Goal of this workflow: a lattice parameter c of 24.269 Å (within 0.030 Å) for ZnAlAuO4 (R3m), reached by adjusting the pressure. Each run is an LDA calculation in SIESTA. You can choose from 0, 4, 8 and 16 GPa. Other settings cannot be run.

Our first setting is 0 GPa, which gives 24.584 Å. The result so far is too high. Since pressure usually shortens the lattice parameters, the next run moves to 4 GPa, which gives 24.416 Å. Going by a straight line through the two latest results, the target should be at roughly 7.5 GPa. So we take 8 GPa, the nearest available, and obtain 24.260 Å. This is within the tolerance of the target, so the search stops here.

The runs described above are collected below in the order they were made.

```
pressure (GPa),c (Å)
0,24.584
4,24.416
8,24.260
```